**Setting the strain normal to the plane of CdGeSb2Se5 (P3m1) through the biaxial strain in the (0001) plane**

The strain normal to the plane of CdGeSb2Se5 (P3m1) is to be brought to 0.78 %, within 0.10 %. The required biaxial strain in the (0001) plane is found by runs with rev-vdW-DF2, done in Quantum ESPRESSO 7.5. No settings other than -1, -0.5, +0.5 and +1 % can be used for the runs.

The starting point is +1 %. There, -1.09 % is found. The present value is too low. The side to search is set by a known relation: a crystal that is stretched in a plane usually gets thinner across it. Accordingly +0.5 % is used. It yields -0.57 %.

A straight line through the last two results points to about -0.80 %. The closest available setting, -1 %, gives 1.06 %. The results at -1 % and +0.5 % lie on either side of the target. A run at -0.5 %, between the two, gives 0.53 %. The target of 0.78 % is bracketed by -1 % and -0.5 %. These settings are neighbours, so nothing lies between them. Neither result is within the tolerance. -0.5 % gives the closest value, 0.53 %. The estimate from a straight line between the two is about -0.74 %.

A summary of every run is given in the following table, in the order of calculation.

```
strain (%),normal strain (%)
1,-1.09
0.5,-0.57
-1,1.06
-0.5,0.53
```